Here the goal is an ionisation energy of 5.971 eV, to within 0.060 eV, among 16 films with (11-20) faces that contain selenium. I did the calculations one by one with PBE in VASP.

I collected the band gap of the candidates from earlier calculations in this table:

<table>
<tr><th>candidate</th><th>crystal structure</th><th>film</th><th>band gap (eV)</th></tr>
<tr><td>Cd5Se4S(11-20)</td><td>R3m</td><td>4.3 Å</td><td>1.9</td></tr>
<tr><td>MgCd4Se5(11-20)</td><td>R3m</td><td>6.5 Å</td><td>1.6</td></tr>
<tr><td>MgZnSe2(11-20)</td><td>R3m</td><td>16.6 Å</td><td>1.9</td></tr>
<tr><td>Hg3TeSeS(11-20)</td><td>P3m1</td><td>6.7 Å</td><td>0.7</td></tr>
<tr><td>SnPb4Te2Se3(11-20)</td><td>R3m</td><td>6.7 Å</td><td>0.6</td></tr>
<tr><td>Zn2Hg2SeS3(11-20)</td><td>P3m1</td><td>4.1 Å</td><td>1.8</td></tr>
<tr><td>MgCdSeS(11-20)</td><td>P3m1</td><td>8.4 Å</td><td>2.1</td></tr>
<tr><td>ZnCdSe2(11-20)</td><td>P3m1</td><td>4.2 Å</td><td>2.3</td></tr>
<tr><td>CdHgTeSe(11-20)</td><td>R3m</td><td>4.6 Å</td><td>1.6</td></tr>
<tr><td>InCuSeS(11-20)</td><td>P3m1</td><td>4.0 Å</td><td>1.0</td></tr>
<tr><td>Pb2SeS(11-20)</td><td>R-3m</td><td>4.3 Å</td><td>1.7</td></tr>
<tr><td>MgZn4SeS4(11-20)</td><td>R3m</td><td>5.9 Å</td><td>2.6</td></tr>
<tr><td>Zn2CdSe3(11-20)</td><td>P3m1</td><td>6.2 Å</td><td>1.7</td></tr>
<tr><td>AlInCu2Se4(11-20)</td><td>P-3m1</td><td>3.9 Å</td><td>1.9</td></tr>
<tr><td>SnPb4Se3S2(11-20)</td><td>R-3m</td><td>8.6 Å</td><td>1.0</td></tr>
<tr><td>BeCdTeSe(11-20)</td><td>P3m1</td><td>12.5 Å</td><td>1.6</td></tr>
</table>

I chose the next candidate using a trend from earlier results: for films with (11-20) faces that contain selenium, a larger band gap mostly means a higher ionisation energy. For Hg3TeSeS(11-20), my first candidate, the ionisation energy is 5.315 eV. That is too low. The next candidate has a larger band gap. It is MgCd4Se5(11-20), at 1.6 eV, and it gives 5.720 eV. Fitting a straight line to the last two results, the target should be at a band gap of roughly 2.2 eV. The closest remaining candidate is ZnCdSe2(11-20) (2.3 eV), which gives 5.989 eV. So this crystal is the answer, after three runs.